Picking a crystal by effective electron mass among crystals that contain phosphorus

Which of 10 crystals that contain phosphorus has an effective electron mass of 0.48 mₑ, within 0.02 mₑ? The effective electron mass is calculated with SCAN in VASP 6.6.1, one candidate at a time. Before these calculations, the structures had been relaxed with another method, PBE. Before starting, look at the band gap of the candidates, which earlier calculations provide:

```
candidate         structure  band gap (eV)
Al5GaIn6As2P10           P1           1.46
Al5Sb4P                 R3m           0.50
Al5P4N                 Imm2           0.92
Al2AsP                  R3m           1.72
Au2AsPO8                 C2           2.18
In4AsP3                  Cm           0.44
YAl3P3N                  Cm           1.52
YAl3PN3                  Cm           1.63
InP             zinc blende           0.75
AlGa2In3AsP5             P1           1.04
```

To pick the next candidate, we use a trend seen in earlier results for crystals that contain phosphorus: a larger band gap mostly comes with a larger effective electron mass. The first candidate is Al5Sb4P, with an effective electron mass of 0.16 mₑ. Too low. A larger band gap is needed, so InP (0.75 eV) is next, giving 0.06 mₑ. Contrary to the rule of thumb, the result for InP lies further from the target, which shows that band gap is not all that matters. We carry on. Since the result is too low, we pick a crystal with a larger band gap, namely AlGa2In3AsP5 (1.04 eV), and get 0.10 mₑ. The result is too low, so the search moves to a larger band gap. For YAl3P3N, with 1.52 eV, the value is 0.48 mₑ. Here the search ends, since this is the crystal we wanted.